**HfPbSO2 (P4/mmm): setting the mean nearest-neighbour distance by adjusting the pressure**

You wanted to know what pressure brings the mean nearest-neighbour distance of HfPbSO2 (P4/mmm) to 2.306 Å, give or take 0.003 Å. I ran PBE calculations in VASP to find out. The calculations can only be run at 0, 2.5, 5, 7.5 and 10 GPa.

The first run, at 0 GPa, gave 2.339 Å. So far the value had come out too high. As pressure usually brings the atoms closer together, the sensible next step was 2.5 GPa, and that run gave 2.324 Å.

Fitting a straight line to the last two runs points to about 5.5 GPa. The run at 5 GPa, as close to that as the settings allow, gave 2.311 Å. The change was in the right direction, only too small. The next run, further on at 7.5 GPa, gave 2.298 Å. None of the available settings gets within the tolerance. The target of 2.306 Å sits between the results for 5 GPa and 7.5 GPa, adjacent settings, and the better of them is 5 GPa with 2.311 Å. A linear interpolation suggests the target would be reached at about 6.0 GPa.